For SrSnO3 (cubic perovskite), we want the strain along [111] under uniaxial stress at which its density equals 6.087 g/cm³ within 0.006 g/cm³. Runs with PBE in VASP settle this. Only the settings -2, -1, 0, +1 and +2 % were available for the calculations.

The search begins at 0 %, with a result of 6.074 g/cm³. The value so far is too low. Since stretching a crystal usually lowers its density, the next setting should lie on the side that corrects this, so we try -2 %, which gives 6.133 g/cm³.

The runs at -2 % and 0 % lie on either side of the target, so we go to -1 % between them, which gives 6.103 g/cm³. The results for -1 % and 0 %, two neighbouring settings, bracket the target of 6.087 g/cm³, but each lies outside the tolerance. The nearest is the one for 0 %, which gives 6.074 g/cm³. A straight line between the two results crosses the target at about -0.4 %.

For reference, every run from this section is collected in the following table, in the order it was carried out.

| strain (%) | density (g/cm³) |
|---|---|
| 0 | 6.074 |
| -2 | 6.133 |
| -1 | 6.103 |